Screening crystals of space group P-3m1 by their Debye temperature

In this example we search among 9 crystals of space group P-3m1. The goal is a Debye temperature of 196 K, within 10 K. We run PBE calculations in VASP, one candidate after another.

The next table shows one known value per candidate. It is the mean nearest-neighbour distance, taken from earlier calculations.

| candidate | mean nearest-neighbour distance (Å) |
|---|---|
| K2BaS2 | 3.120 |
| Ge2PbS3 | 2.779 |
| MgCd2Se2S | 2.766 |
| ScIn3O6 | 2.143 |
| ScInCu2O4 | 1.927 |
| CsTlCl2 | 3.358 |
| Be2AlNi3 | 2.299 |
| ScInN2 | 2.297 |
| La2O3 | 2.443 |

Earlier results for crystals of space group P-3m1 show a trend. Those with a larger mean nearest-neighbour distance mostly have a lower Debye temperature. We use this to guide our choice.

Our first choice is ScInCu2O4. For it we obtain 388 K.

The target is lower than this. We move to a crystal with a larger mean nearest-neighbour distance. That is La2O3, at 2.443 Å. The result is 312 K.

A linear estimate from the last two results places the target near a mean nearest-neighbour distance of 3.231 Å. The closest remaining candidate is K2BaS2, at 3.120 Å, giving 222 K.

A straight line through the last two results puts the target at a mean nearest-neighbour distance of about 3.316 Å. Of the remaining candidates, CsTlCl2 comes nearest (3.358 Å), and it gives 116 K.

This search ends without finding the wanted crystal. The results so far narrow the mean nearest-neighbour distance down to a range. The search rule narrows it in the same way. That range runs from 3.120 Å to 3.358 Å. No untried candidate has a mean nearest-neighbour distance inside it. The closest we came was K2BaS2, at 222 K.